# Adjusting biaxial strain in the (0001) plane to reach a chosen minimum direct gap for GaN (wurtzite)

We want the biaxial strain in the (0001) plane that brings the minimum direct gap of GaN (wurtzite) to 1.368 eV, give or take 0.020 eV. Calculations with PBE, run in CP2K 2026.2, are used to find it. For reference, the available settings are 0, +1, +2 and +3 %, and no others.

We begin at +1 %, which gives 1.513 eV. As the value is too high and a single run gives no direction, the next run is at +3 %. It comes out at 1.241 eV. The last two runs, joined by a straight line, point to roughly +2.1 %. Running at +2 %, the nearest available, gives 1.376 eV. That is within the tolerance of the target, so the search stops here after three runs.